Our task is to find the biaxial strain in the (0001) plane at which MgS (P3m1) has a mean nearest-neighbour distance of 2.432 Å, within 0.001 Å. Calculations with PBEsol+D3(BJ), run in SIESTA, will answer it. The choice is restricted to -1, 0, +1 and +2 %, since these are the only settings at which a run can be made.

The first run, at 0 %, gives 2.442 Å.

So far the value is too high. Physics gives a clear hint here: stretching a crystal usually moves its atoms apart. Following that hint, we move to -1 % and obtain 2.432 Å. This result lies within the tolerance, which completes the search.